### Crystals of space group Im-3m that contain nickel screened for a target elastic constant C11

We look for a crystal with an elastic constant C11 of 199.93 GPa, within 5.00 GPa, among 9 crystals of space group Im-3m that contain nickel. Candidates are calculated one at a time with PET-OMat-S, using UPET 0.3.1. Previous calculations provide the formation energy for all candidates, summarised here.

```
candidate	formation energy (eV/atom)
Al4Ni3Rh	-0.729
Al3InNi4	-0.447
Al3Ni4Sn	-0.449
Hf4Ni7Ge6	-0.577
Zr4Ni7Ge6	-0.626
Mn3Ni5	-0.034
Co3NiPt4	0.052
Zn4Ni	-0.064
NiAu4	0.254
```

Since earlier results for crystals of space group Im-3m that contain nickel mostly pair a higher formation energy with a lower elastic constant C11, the formation energy of each candidate serves as a guide to its elastic constant C11.

Starting with Hf4Ni7Ge6, the calculated elastic constant C11 is 230.08 GPa. The result is above the target. We therefore move to a crystal with a higher formation energy, namely Al3InNi4 (−0.447 eV/atom), which gives 184.52 GPa. From the last two results, a straight line reaches the target at a formation energy of roughly −0.491 eV/atom. The remaining candidate closest to this is Al3Ni4Sn, at −0.449 eV/atom, and it gives 186.86 GPa. After three runs, the search ends without a match. The results so far, together with the rule that guided the search, place the wanted crystal at a formation energy between −0.577 eV/atom and −0.449 eV/atom. None of the remaining candidates falls in that range. The closest result was that of Al3Ni4Sn, at 186.86 GPa.